## Search over biaxial strain in the (001) plane for a target volume per atom of KBaZrNbO6 (F-43m)

For KBaZrNbO6 (F-43m), the biaxial strain in the (001) plane is sought at which the volume per atom equals 13.697 Å³ to within 0.030 Å³. The runs were made in VASP 6.6.1 with PBEsol. The runs are limited to -0.8, 0, +0.8 and +1.6 %, and no other settings can be calculated.

A first run was made at −0.8 %, giving 13.525 Å³.
It is known that stretching a crystal usually gives it more volume. As the current value is too low, +0.8 % is chosen for the next run, and a value of 13.861 Å³ is obtained.
The linear estimate based on the last two runs is about +0.02 %. Since 0 % is the nearest available setting, it was chosen, giving 13.691 Å³.
The value is accepted, since it falls within the tolerance of the target. The search ends after three runs.